This search looks for a crystal with a transverse speed of sound of 3.291 km/s, within 0.200 km/s, among 11 crystals of three elements. Each candidate in turn gets a GFN1-xTB calculation in tblite. The table below collects the mean nearest-neighbour distance of the candidates from earlier calculations.

```
candidate,structure,mean nearest-neighbour distance (Å)
SiGe8Sn,Cm,2.49
TiSi5N8,F-43m,1.86
Si3SnC4,Pmm2,1.93
Si5SnC6,Cm,1.92
B2PN,I-42d,1.72
In5As2P3,Imm2,2.59
Al3AsP2,P3m1,2.39
B6PN5,R3,1.62
Si4GeSn,P3m1,2.44
Si5Ge4Sn3,P3m1,2.49
Si4GeSn,Pmma,2.45
```

The choice follows a trend in earlier results for crystals of three elements: where the mean nearest-neighbour distance is larger, the transverse speed of sound is mostly lower. The first candidate is SiGe8Sn, with a transverse speed of sound of 2.580 km/s. Too low, so we turn to Al3AsP2, whose mean nearest-neighbour distance of 2.39 Å is smaller. It gives 3.506 km/s. Joining the last two results by a straight line gives a mean nearest-neighbour distance of roughly 2.41 Å. We take Si4GeSn (P3m1) (2.44 Å), the nearest candidate left, and obtain 2.998 km/s. The search ends here without a match. The results so far and the search rule place the wanted crystal at mean nearest-neighbour distance between 2.39 Å and 2.44 Å, but none of the untried candidates falls in that range. The closest result is that of Al3AsP2, at 3.506 km/s.